PBE calculations in Elk are run one candidate at a time to find which of 9 crystals with the cubic Laves structure has a density of states near the Fermi level of 0.472 states/eV per atom, within 0.003 states/eV per atom. All calculations start from structures relaxed with PBEsol. The table lists the mean atomic mass of each candidate, which is already known.

```
candidate	mean atomic mass (u)
LaRh2	115
YRh2	98
YAl2	48
LuNi2	97
ScAl2	33
LuAl2	76
ZrMo2	94
LaAl2	64
HfV2	93
```

In earlier results for crystals with the cubic Laves structure, crystals with a higher mean atomic mass mostly show a lower density of states near the Fermi level, and the candidates are chosen accordingly. HfV2 is the first candidate. Its density of states near the Fermi level is 2.128 states/eV per atom. Too high. Next comes YRh2, whose mean atomic mass is higher at 98 u, and it gives 0.552 states/eV per atom. LaRh2 follows, as its mean atomic mass of 115 u is higher and the last result was too high. The result is 0.471 states/eV per atom. That value lies within the tolerance, and the search among crystals ends here after three runs.